## Pressure as a handle on the lattice parameter a of SnSeS (P3m1)

For SnSeS (P3m1), we want the pressure that gives a lattice parameter a of 3.7041 Å within 0.0020 Å. Calculations with PBE+D3(BJ) in VASP 6.6.1 settle this. Keep in mind that runs can be done only at 0, 1, 2, 3 and 4 GPa.

At 0 GPa, the first result is 3.7540 Å. Our value is too high. It is known that pressure usually shortens the lattice parameters. Following that, we try 2 GPa and obtain 3.7276 Å. A linear estimate from the last two runs puts the target near 3.8 GPa. We run at 4 GPa, the closest setting available, and get 3.7041 Å. This is within the tolerance, so the search ends here.

The runs described above are listed here in the sequence in which they were done.

```
pressure (GPa)	a (Å)
0	3.7540
2	3.7276
4	3.7041
```